The task is to find the strain along [100] under uniaxial stress that gives HfSiO4 (Ima2) a band gap of 4.90 eV, to within 0.01 eV. The runs use AM05 in SIESTA. A relaxation with PBE preceded these calculations and fixed the structures. Calculations are available only at the following settings: -1, -0.5, 0, +0.5 and +1 %.

Starting at -0.5 %, the run gives 4.95 eV. The result exceeds the target. A second run at +0.5 %, needed to find the direction, yields 5.04 eV. From the last two runs, a linear estimate gives about -1.06 %. The closest available setting, -1 %, yields 4.90 eV. This lies within the tolerance of the target, so the search ends after three runs.